Which of 11 crystals of space group P-3m1 has an effective hole mass of 0.72 mₑ (tolerance 0.03 mₑ)? Candidates are evaluated sequentially with rev-vdW-DF2 in VASP.

Previously calculated minimum direct gaps for all candidates are as follows.

\begin{tabular}{lr}
\hline
candidate & minimum direct gap (eV) \\
\hline
Sc4PbTe7 & 0.9 \\
Mg3H4O5 & 3.9 \\
Sr2Bi2Se5 & 0.6 \\
ZnHgS2 & 0.5 \\
AlBN2 & 2.0 \\
Sc2GeSb2S7 & 0.8 \\
In2Ge2S5 & 0.8 \\
ZrSn3Se4S4 & 0.9 \\
Sr2MgS3 & 3.0 \\
PtSn2Se2S4 & 1.1 \\
CdZnS2 & 1.3 \\
\hline
\end{tabular}

Earlier results for crystals of space group P-3m1 show that a larger minimum direct gap mostly accompanies a larger effective hole mass. This trend guides the choice of candidates.

The search starts with Sr2Bi2Se5: 0.42 mₑ. The last value lies below the target. Moving to a larger minimum direct gap, PtSn2Se2S4 (1.1 eV) is calculated, and 1.08 mₑ is obtained. This is above the target, so the next candidate has a smaller minimum direct gap: Sc2GeSb2S7, with a minimum direct gap of 0.8 eV. It gives 0.74 mₑ. The crystal therefore matches the target of 0.72 mₑ within tolerance, after three runs.